The goal is an electron affinity of 4.17 eV, within 0.20 eV, among 11 films with (0001) faces. The candidates are calculated one by one with PBE in CP2K.

We start from the band gap of each candidate, which earlier calculations provide, as shown in the following table.

| candidate | crystal structure | film | band gap (eV) |
|---|---|---|---|
| Rh2S3(0001) | – | 8 Å, Rh at the surface | 0.2 |
| Sc2O3(0001) | R-3c | 9.4 Å | 4.1 |
| Ti3Se4(0001) | P6_3/m | 5.3 Å | 0.2 |
| Al2GaBiO6(0001) | – | 9 Å, Bi at the surface | 3.7 |
| AlN(0001) | P6_3/mmc | 10.4 Å | 3.5 |
| MgSiO3(0001) | R-3 | 9.1 Å | 4.3 |
| GeO2(0001) | P3_221 | 7.6 Å | 2.5 |
| In2Rh4S9(0001) | – | 8 Å, In at the surface | 1.0 |
| La2O3(0001) | P-3m1 | 12.1 Å | 4.0 |
| In2O3(0001) | R-3c | 7.3 Å | 1.4 |
| Ga2O3(0001) | R-3c | 9.0 Å | 2.5 |

Earlier results for films with (0001) faces show that those with a larger band gap mostly have a smaller electron affinity, and this guides which candidate to try next. For Al2GaBiO6(0001), the first candidate, the calculation yields 0.66 eV. Below target. The next choice is Rh2S3(0001), with a smaller band gap of 0.2 eV. Its result is 4.83 eV. A straight line through the last two results puts the target at a band gap of about 0.8 eV. Of the remaining candidates, In2Rh4S9(0001) comes nearest with 1.0 eV, and it gives 4.19 eV. This is the crystal we were looking for, so the search ends here, after three runs.